Here we search for the biaxial strain in the (001) plane that gives NbVO4 (Cmmm) a mean nearest-neighbour distance of 1.9710 Å, within 0.0009 Å, using PBEsol in VASP 6.6.1. Keep in mind that runs can be done at 0, +1, +2 and +3 % and nowhere in between.

Start with +3 %: the result is 1.9897 Å. The value is too high. Since stretching a crystal usually moves its atoms apart, the next setting to try is +1 %, which gives 1.9792 Å.

A straight line through the last two runs reaches the target at about -0.6 %. The nearest available setting is 0 %, which gives 1.9714 Å. That is close enough to 1.9710 Å, so we stop.